The lattice parameter a of TiSiO4 (F-43m) depends on the pressure. The setting at which it reaches 7.7719 Å, within 0.0060 Å, is located here by calculations with WC in ABINIT 10.8.3. Calculations can be performed only at the following settings: 0, 2, 4 and 6 GPa.

The first run, at 0 GPa, gives 7.8954 Å. At this stage the result is too high. It is known that pressure usually shortens the lattice parameters, and the search therefore moves to 2 GPa, where the value is 7.8517 Å.

A straight line through the last two runs reaches the target at about 5.7 GPa. The nearest available setting is 6 GPa, which gives 7.7728 Å. It agrees with the target of 7.7719 Å within the tolerance, which concludes the search.

For reference, every run is collected below in the order of execution.

```
pressure (GPa),a (Å)
0,7.8954
2,7.8517
6,7.7728
```